The question here is at which biaxial strain in the (0001) plane the density of BN (P-6m2) reaches 2.154 g/cm³, within 0.006 g/cm³. Calculations with GFN1-xTB in tblite answer it. Keep in mind that we can only run the calculations at 0, +1, +2 and +3 %, so the answer has to be one of those settings.

Starting at +3 %, the value is 2.114 g/cm³. The current result is too low, and stretching a crystal usually lowers its density. Putting those two together, the next setting to try was +2 %. It gave 2.151 g/cm³. That is within the tolerance, so the search stops here.